Our target is a mean nearest-neighbour distance of 2.6519 Å for AlCuAgPt (Pmmm), with a tolerance of 0.0040 Å. The quantity to vary is the biaxial strain in the (001) plane. Calculations are done with PET-MAD-S 1.6 in UPET. The calculations are limited to the settings -1, 0, +1 and +2 %.

At +2 %, the calculation gives 2.7034 Å.

Physics helps here: stretching a crystal usually moves its atoms apart. The current value is too high. So we move to +1 %. Its result is 2.6769 Å.

We draw a straight line through the last two results. It meets the target near +0.1 %. We run at 0 %, the closest setting, and get 2.6504 Å.

That is close enough to 2.6519 Å. No further run is needed.